### Which biaxial strain in the (110) plane gives InBN2 (P-4m2) the wanted strain normal to the plane

The task is to find the biaxial strain in the (110) plane that brings the strain normal to the plane of InBN2 (P-4m2) to 0.627 % within 0.100 %. I use SevenNet-0 in SevenNet for each run. Runs are only possible at -1, -0.5, +0.5 and +1 %.

My first calculation is at +0.5 %, and the result is -0.577 %. The result is too low. I know that a crystal that is stretched in a plane usually gets thinner across it, so the next setting is -1 %. It gives 1.123 %. A straight line through the last two runs reaches the target at about -0.56 %. The nearest available setting is -0.5 %, which gives 0.562 %. I am now within the tolerance of the target and stop after three runs.

All runs from the steps above are listed below in the order I made them.

```
strain (%)  normal strain (%)
0.5                    -0.577
-1                      1.123
-0.5                    0.562
```